### Search over share of Zn replaced by Mg for a target density of ZnO (wurtzite)

The question here is at which share of Zn replaced by Mg the density of ZnO (wurtzite) comes within 0.10 g/cm³ of 5.67 g/cm³. I answered it with PET-OMAD-S calculations in UPET 0.3.1. The answer has to come from runs at 0, 25, 50, 75 and 100 %, as I cannot run at any other setting.

A first calculation at 25 % gives 4.99 g/cm³. This is below the target. To learn which way to go, I made a second run at 50 % and obtained 4.26 g/cm³.

A straight line through the two latest runs points to about 2 %. The nearest available setting is 0 %, where I obtained 5.72 g/cm³. This is within the tolerance, so I ended the search here.